The question here is at which biaxial strain in the (11-20) plane the in-plane stress of LiTaO3 (R3c) reaches -7.318 GPa, within 0.700 GPa. We answer it with calculations using PET-OMAD-S in UPET. Calculations are available only at the following settings: -2.4, -1.2, +1.2 and +2.4 %.

At +1.2 %, the first run gives 3.336 GPa.

We know that more stretching needs more tensile stress. With the value too high, the next run uses -2.4 % and gives -7.543 GPa.

This is within the tolerance, so the search stops here.